Calculations with r2SCAN, performed in GPAW 26.7.0, are used to determine the thickness of a hydrogen-capped film with (110) faces at which the minimum direct gap of SiGe (zinc blende) equals 2.4 eV to within 0.1 eV. Within this study, a crystal can be evaluated at 3.9, 5.9, 7.8 and 9.8 Å only.

The initial setting is 7.8 Å. This gives 1.5 eV. The result lies below the target. To establish which way to proceed, the calculation is repeated at 9.8 Å, with the result 1.3 eV. This step went in the wrong direction, so the search turns to 3.9 Å, on the opposite side. The result is 2.4 eV. With this result inside the tolerance, the search is complete after three runs.